### A target minimum direct gap among crystals that contain phosphorus

Target: a minimum direct gap of 1.18 eV, within 0.03 eV, among 8 crystals that contain phosphorus. Candidates were calculated one by one with PBEsol in CP2K. Before the calculations, the structures were relaxed using LDA. The mean atomic mass is already known for each candidate:

```
candidate	mean atomic mass (u)
AlGa4P5 (R3m)	46
GaP (wurtzite)	50
Ga2AsP (P3m1)	61
Al3As2P (I-4m2)	44
Al3GaAsP3 (R3m)	40
Al2Ga3P5 (Cm)	42
AlGa4As3P2 (R3m)	59
Al2Ga2As3P (R3m)	56
```

Going by earlier results for crystals that contain phosphorus, candidates with a higher mean atomic mass should mostly have a smaller minimum direct gap, so the choice is made on that basis.

We began with Al3As2P, which gives 1.69 eV.

That is too high, so next is a crystal with a higher mean atomic mass: Al2Ga2As3P, at 56 u. It gives 1.17 eV.

This meets the target of 1.18 eV, so it is the crystal in question.